This section follows a search for the pressure that brings the lattice parameter a of GeSn2C (Pmn2_1) to 3.794 Å, with a tolerance of 0.002 Å, based on LDA runs in CP2K. Runs are available at 0, 1, 2 and 3 GPa and at no other settings, which means the setting in question can only be one of these.

The first run, at 0 GPa, gives 3.828 Å. It is known that pressure usually shortens the lattice parameters. With the current value too high, this pointed the search toward 1 GPa, and the run there gave 3.811 Å. From a straight line through the last two runs, the target should be reached at about 2.0 GPa. The next run is therefore made at 2 GPa, the nearest setting available, and gives 3.795 Å. This lies within the tolerance, so the search ends here after three runs.